The aim here is to identify, among 15 crystals that contain tungsten, a crystal whose transverse speed of sound equals 2.88 km/s within 0.04 km/s. Candidates are calculated one after another with SevenNet-0 in SevenNet 0.13.0. Known values of the mean atomic mass for all candidates are collected in the table below.

| candidate | mean atomic mass (u) |
|---|---|
| TaWCN (P-6m2) | 97.70 |
| WMo2N (P6_3/mmc) | 97.44 |
| Ta2WCN2 (P3m1) | 97.63 |
| CrWMo2N4 (P-3m1) | 60.47 |
| CrPt2W5 (P-4m2) | 170.17 |
| V2CrWN4 (P-3m1) | 49.22 |
| CrCo10W (Cm) | 68.76 |
| MnFe4W (P6_3mc) | 77.03 |
| HfWN2 (P-3m1) | 97.59 |
| Ni2W (Cmcm) | 100.41 |
| InCuW2O8 (P2) | 56.17 |
| GaWS4 (C2/m) | 63.63 |
| PtIrWMo (Pmm2) | 166.77 |
| Ti4WN5 (Immm) | 44.53 |
| VWSi2 (Pmc2_1) | 72.74 |

For crystals that contain tungsten, earlier results suggest that a higher mean atomic mass usually accompanies a lower transverse speed of sound, and the candidates are chosen with this in mind. The search begins with Ni2W, whose transverse speed of sound is calculated to be 2.10 km/s. To raise the result, the search moves to a lower mean atomic mass, selecting Ti4WN5 (44.53 u). The value obtained is 3.65 km/s. A straight line through the last two results places the target at a mean atomic mass of about 72.29 u. Of the remaining candidates, VWSi2 comes closest, with 72.74 u, and gives 2.29 km/s. A linear estimate from the last two results suggests a mean atomic mass of roughly 60.50 u. Among the candidates left, CrWMo2N4 (60.47 u) is nearest, and its calculation yields 2.88 km/s. This crystal is therefore the one sought, and the search ends.